Which of 11 crystals that contain chlorine has a formation energy of -1.0814 eV/atom, within 0.0600 eV/atom? The candidates are calculated one by one with PBE in VASP. Earlier calculations provide the mean nearest-neighbour distance for each candidate, as given in the following table.

```json
[
  {"candidate": "Cs2CdCl2F2", "structure": "I4/mmm", "mean nearest-neighbour distance (Å)": 2.5213},
  {"candidate": "Ta2Ag2P3Cl3", "structure": "Amm2", "mean nearest-neighbour distance (Å)": 2.5195},
  {"candidate": "Mn2PCl", "structure": "R-3m", "mean nearest-neighbour distance (Å)": 2.5145},
  {"candidate": "Cs2SnPbI3Cl3", "structure": "Pmmm", "mean nearest-neighbour distance (Å)": 3.1728},
  {"candidate": "CuAgCl2", "structure": "P3m1", "mean nearest-neighbour distance (Å)": 2.3920},
  {"candidate": "Cs2BrCl", "structure": "P4/mmm", "mean nearest-neighbour distance (Å)": 3.7036},
  {"candidate": "Na2NCl", "structure": "P-6m2", "mean nearest-neighbour distance (Å)": 2.3871},
  {"candidate": "CsRbCl2", "structure": "R-3m", "mean nearest-neighbour distance (Å)": 3.4133},
  {"candidate": "Cs2Pb2I3Cl3", "structure": "Pmmm", "mean nearest-neighbour distance (Å)": 3.2134},
  {"candidate": "NaCl", "structure": "P6_3/mmc", "mean nearest-neighbour distance (Å)": 2.7583},
  {"candidate": "NaSnBr2Cl", "structure": "P4/mmm", "mean nearest-neighbour distance (Å)": 3.0759}
]
```

Among crystals that contain chlorine, a larger mean nearest-neighbour distance has mostly gone with a lower formation energy in earlier results, and the search makes use of this.

1. The search begins with Na2NCl, which gives -0.8362 eV/atom.
2. The result lies above the target. Moving to a larger mean nearest-neighbour distance, the next candidate is Ta2Ag2P3Cl3, at 2.5195 Å, and it gives -0.3478 eV/atom.
3. Contrary to expectation from the rule of thumb, the result for Ta2Ag2P3Cl3 moved away from the target. The mean nearest-neighbour distance is thus only a partial guide, and the search goes on. With the value too high, Cs2SnPbI3Cl3 is chosen next for its larger mean nearest-neighbour distance of 3.1728 Å. Its result is -1.2714 eV/atom.
4. A straight line through the last two results puts the target at a mean nearest-neighbour distance of about 3.0384 Å. Of those left, NaSnBr2Cl comes nearest (3.0759 Å), and it gives -1.0664 eV/atom.

This crystal is therefore the one sought, and the search ends.